## Adjusting the pressure to set the lattice parameter c of Ti3GeC2 (P6_3/mmc)

The question here is at which pressure the lattice parameter c of Ti3GeC2 (P6_3/mmc) reaches 17.627 Å, within 0.007 Å. We answer it with PBEsol calculations in the unnamed plane-wave code. The choice is limited to 0, 1.5, 3 and 4.5 GPa. Runs at other settings are not possible.

The search begins at 0 GPa, with a result of 17.719 Å.

The result so far is too high, and pressure usually shortens the lattice parameters. On that basis the search continues with 3 GPa, which returns 17.625 Å.

The result lies within the tolerance, which completes the search after two runs.